Search for a specified band gap in crystals that contain magnesium

Using PBE in CP2K, we calculate the band gap of 9 crystals that contain magnesium one by one until a value of 3.01 eV, within 0.10 eV, is found. Earlier calculations give the formation energy for every candidate, as listed in the following table.

```
candidate,formation energy (eV/atom)
MgO2 (fluorite),-1.04
MgZnW2O8 (P2),-2.23
MgPbC2N4 (C2/m),-0.24
Mg2SiCO6 (R32),-2.24
K2MgSnF6 (C2/m),-2.77
MgO2 (I4_1/amd),-0.79
MgZn2Cd2O5 (C2/m),-1.38
SrMg2N2 (P-3m1),-0.66
Y2MgSb2 (P4/mbm),-0.84
```

Earlier results for crystals that contain magnesium show that those with a higher formation energy mostly have a smaller band gap. This guides the choice of candidates.

MgZn2Cd2O5 is calculated first and gives a band gap of 0.22 eV.

This is below the target, so a crystal with a lower formation energy is next: K2MgSnF6, with -2.77 eV/atom. It gives 3.09 eV.

This matches the target of 3.01 eV, so the search ends with this crystal.